Finding a crystal with a set elastic constant C11 among crystals that contain molybdenum

Goal: find, among 12 crystals that contain molybdenum, a crystal whose elastic constant C11 is 291.58 GPa give or take 10.00 GPa. Method: PBEsol, code: unnamed code, one crystal per run.

The table below lists the formation energy of each candidate, taken from earlier calculations.

```
candidate	formation energy (eV/atom)
NbMo2 (I4/mmm)	-0.110
WMo3N4 (P6_3mc)	-0.558
TiPt2Mo5 (P-4m2)	-0.252
NbMo2CN2 (P-6m2)	-0.741
AlMo3 (P4/mmm)	0.021
ZrTiIrMo (F-43m)	-0.536
AlRhRuMo (P4mm)	-0.469
Nb2V3Mo (R-3m)	-0.078
TaNbMoP3 (P3m1)	-0.949
TiMoCN (P4mm)	-0.807
NbMoN2 (P6_3/mmc)	-0.942
TiTaMo (P3m1)	-0.094
```

For crystals that contain molybdenum, earlier results show an elastic constant C11 that is mostly lower where the formation energy is higher. We let this guide which candidate to try. The first candidate is TiMoCN. Its elastic constant C11 comes out as 521.97 GPa. Above target, so we go to TiPt2Mo5, whose formation energy is higher at -0.252 eV/atom. Result: 492.63 GPa. Too high. The next candidate is AlMo3, with a higher formation energy of 0.021 eV/atom, and it gives 299.86 GPa. This is within the tolerance, so the search ends with this crystal after three runs.